## Selection by Young's modulus among crystals of space group Cm that contain sulfur

PET-MAD-S 1.6 calculations in UPET are used to identify, among 9 crystals of space group Cm that contain sulfur, a crystal whose Young's modulus equals 65.6 GPa within 2.0 GPa. One candidate is calculated at a time. Below, the candidates are given with the mean nearest-neighbour distance known from earlier calculations.

| candidate | mean nearest-neighbour distance (Å) |
|---|---|
| Zn4TeS3 | 2.3784 |
| Cd4TeS3 | 2.5829 |
| Mg4ZnCd3Se3S5 | 2.4629 |
| Sn2Pb4TeSe2S3 | 2.8600 |
| Hg4Se3S | 2.6320 |
| Zn10TeSe8S | 2.4373 |
| Hg4TeS3 | 2.5907 |
| Zn4CdSeS4 | 2.3636 |
| Zn3Cd2SeS4 | 2.3885 |

Among crystals of space group Cm that contain sulfur, a lower Young's modulus has mostly been found together with a larger mean nearest-neighbour distance in earlier work. The selection is guided accordingly.

The first candidate, Mg4ZnCd3Se3S5, yields a Young's modulus of 50.7 GPa. A smaller mean nearest-neighbour distance is sought next because the value is too low, and Zn4CdSeS4, with a mean nearest-neighbour distance of 2.3636 Å, gives 74.9 GPa. A straight line through the last two results places the target at a mean nearest-neighbour distance of about 2.4018 Å. Of the remaining candidates, Zn3Cd2SeS4 (2.3885 Å) lies closest and gives 66.1 GPa. This crystal is therefore the one sought, and the search was ended after three runs.